The aim is to find the share of Ti replaced by Nb at which TiB2 (P6/mmm) has a mean nearest-neighbour distance of 1.970 Å, within 0.003 Å. Each run is a PBEsol calculation in Quantum ESPRESSO 7.5. The available settings are 0, 33.3, 66.7 and 100 %, and runs at any other setting are not possible.

A first calculation at 33.3 % yields 1.961 Å. Since one run cannot show the direction, and the value is below the target, the next run is at 100 %. It yields 2.000 Å.

The target lies between the results at 33.3 % and 100 %, so the next run is at 66.7 %. It gives 1.972 Å. This matches the target within tolerance. Three runs in total. Between the runs, an interpolation puts exactly 1.970 Å at about 60.6 %.

The table lists every run above in the order of execution.

\begin{tabular}{lr}
\hline
share replaced (\%) & mean nearest-neighbour distance (Å) \\
\hline
33.3 & 1.961 \\
100 & 2.000 \\
66.7 & 1.972 \\
\hline
\end{tabular}